Calculations with PBEsol in Quantum ESPRESSO were made one candidate at a time to find which of 10 films with (11-20) faces had an ionisation energy of 5.63 eV, with a tolerance of 0.04 eV.

Values of the band gap, known for each candidate from earlier work, are given in the table below.

| candidate | crystal structure | film | band gap (eV) |
|---|---|---|---|
| GaIn4As5(11-20) | R3m | 6.4 Å | 0.35 |
| MgZn3O4(11-20) | R3m | 6.5 Å | 1.69 |
| MgHg2SeS2(11-20) | P3m1 | 4.2 Å | 2.28 |
| AlInCdO4(11-20) | R3m | 5.0 Å | 1.00 |
| MgZn2CdS4(11-20) | P3m1 | 5.9 Å | 2.62 |
| InBAsN(11-20) | R3m | 6.9 Å | 0.28 |
| ZnCdNCl(11-20) | R3m | 5.2 Å | 0.98 |
| Zn5Te3Se2(11-20) | R3m | 6.3 Å | 1.60 |
| KCaCO3F(11-20) | P-6m2 | 7.6 Å | 3.98 |
| Ga2In2SbAs3(11-20) | R3m | 8.5 Å | 0.92 |

For films with (11-20) faces, earlier work had found that the ionisation energy tended to be higher when the band gap was larger. This served as a guide in choosing candidates.

Starting with MgZn2CdS4(11-20), the calculation gave 6.21 eV. Since the result was too high, the search moved to Zn5Te3Se2(11-20), a crystal with a smaller band gap of 1.60 eV. Its value was 5.36 eV. A straight line through the two most recent results met the target at a band gap of about 1.92 eV. Since MgZn3O4(11-20) came nearest with 1.69 eV, it was taken next and gave 5.81 eV. At this stage the search was ended, having found no crystal that met the requirement. The guiding rule, applied to the results so far, called for a band gap between 1.60 eV and 1.69 eV. The untried candidates were examined and none lay within those bounds. MgZn3O4(11-20) had given the nearest result, with 5.81 eV.